This search covers 14 crystals with the wurtzite structure. The target is a band gap of 1.81 eV, within 0.20 eV, and each candidate gets its own SCAN run in GPAW 26.7.0. Before the calculations, the structures were relaxed with PBE. The mean atomic mass of each candidate is already known:

| candidate | mean atomic mass (u) |
|---|---|
| BeTe | 68.3 |
| GaN | 41.9 |
| GaP | 50.3 |
| GaSb | 95.7 |
| ZnSe | 72.2 |
| BeS | 20.5 |
| BeO | 12.5 |
| BeSe | 44.0 |
| WN | 98.9 |
| AlN | 20.5 |
| InN | 64.4 |
| ZnTe | 96.5 |
| ZnO | 40.7 |
| ZnS | 48.7 |

Earlier results show a trend for crystals with the wurtzite structure. A higher mean atomic mass usually comes with a smaller band gap. We choose candidates with this in mind. The first candidate is BeO. Its band gap comes out as 8.26 eV. This is too high, so we pick a crystal with a higher mean atomic mass: GaSb, at 95.7 u. It gives 0.00 eV. Fitting a straight line to the last two results points to about 77.5 u in mean atomic mass. Among those left, ZnSe is nearest with 72.2 u. Its result is 1.68 eV. That is the crystal we were after. The search ends.